For GeTeSe (single layer), the biaxial strain in its plane is varied until the film height is within 0.01 Å of 3.21 Å. The runs use SevenNet-0 in SevenNet 0.13.0. No runs can be made at settings other than -1, -0.5, 0, +0.5 and +1 %.

A first run at 0 % yields 3.23 Å. This is above the target, and one run does not show which direction lowers it, so a second run is made at -1 %. It gives 3.28 Å.

A straight line through the last two runs reaches the target at about +0.40 %. The nearest available setting is +0.5 %, which gives 3.21 Å. This meets the target within the tolerance. The search ends after three runs.